**Screening crystals of three elements for a target minimum direct gap**

Among 12 crystals of three elements, the aim is a minimum direct gap of 2.51 eV within 0.10 eV. Candidates are calculated one after another with G0W0@PBEsol in VASP. Structural relaxation preceded the calculations and was done with PBE. Below, each candidate appears with its known mean atomic mass.

```
candidate         structure  mean atomic mass (u)
InCuO2             P6_3/mmc                  52.6
GeSnO4                 Cmmm                  42.6
MgZn3O4                P3m1                  35.6
Si3CO8                 Cmmm                  18.7
LiBiO3                  R-3                  52.8
SrZrO3     cubic perovskite                  45.4
Sc2GaN3               P-3m1                  33.6
ScAlN2                  R3m                  25.0
GaAlN2               Pmn2_1                  31.2
WSnO5                    Pm                  54.6
KBrO3                   R3m                  33.4
YAlN2                   R3m                  36.0
```

Since earlier results for crystals of three elements show a smaller minimum direct gap mostly where the mean atomic mass is higher, the candidates are chosen with this in mind.

A first calculation, for Si3CO8, yields a minimum direct gap of 3.97 eV.

This is too high, so a crystal with a higher mean atomic mass comes next: GaAlN2, whose mean atomic mass is 31.2 u. It gives 4.12 eV.

With GaAlN2, the result moved away from the target, so factors other than the mean atomic mass play a part. The search goes on. Since the result is too high, the next candidate has a higher mean atomic mass. SrZrO3, with 45.4 u, gives 5.33 eV.

For SrZrO3, the value moved the wrong way despite the mean atomic mass, which shows that the mean atomic mass does not decide everything. The search continues from here. With the value above the target, WSnO5 is tried next for its higher mean atomic mass of 54.6 u. The result is 2.57 eV.

With this crystal found, the search is complete after four runs.